This search looked for the biaxial strain in the (001) plane that gave Mn3Co2Ni (P4/mmm) a density of 8.033 g/cm³, within 0.010 g/cm³. The density was calculated with PBE, using the unnamed plane-wave code. The only settings at which runs could be carried out were -1.6, -0.8, 0, +0.8 and +1.6 %.

At 0 %, the first calculation gave 7.911 g/cm³. At this point the value was too low. From physics, stretching a crystal usually lowers its density. Following this, -0.8 % was run next and gave 7.973 g/cm³. The last two runs, joined by a straight line, pointed to about -1.57 %. Since the nearest available setting was -1.6 %, the run was made there. It gave 8.032 g/cm³. This result was close enough to the target of 8.033 g/cm³, and the search was stopped after three runs.